Here the question is which of 10 crystals that contain magnesium gives a band gap of 1.169 eV. A deviation of 0.200 eV is allowed. The band gap is calculated candidate by candidate, using PBE in CP2K. For each candidate, the mean atomic mass is known in advance. It is shown below.

```
candidate,mean atomic mass (u)
CaMg2CdS4 (Cm),41.17
Mg3In (Cu3Au type),46.93
MgCdTeSe (P4/mmm),85.82
MgIn4CdO8 (F-43m),51.71
LiMg2Ga (Heusler),31.32
MgCuW2O8 (P2),48.63
MgZnO2 (Pm),30.42
MgAuPb8 (C222),187.89
Mg2ZrTiO6 (R3),28.37
Ca3MgF8 (Pm-3m),24.71
```

Among crystals that contain magnesium, a higher mean atomic mass mostly goes with a smaller band gap. Earlier results show this. We use it to pick the next candidate.

The search begins with Ca3MgF8. The band gap is 6.372 eV. That is too high. So the next crystal should have a higher mean atomic mass. The choice is MgAuPb8, with a mean atomic mass of 187.89 u. It gives 0.000 eV. The result is below the target. A crystal with a lower mean atomic mass is needed. MgCdTeSe has a mean atomic mass of 85.82 u, and it gives 0.000 eV. This lies below the target. A lower mean atomic mass should help. MgIn4CdO8 is taken next, with a mean atomic mass of 51.71 u. The result is 1.195 eV. This is the crystal we were looking for.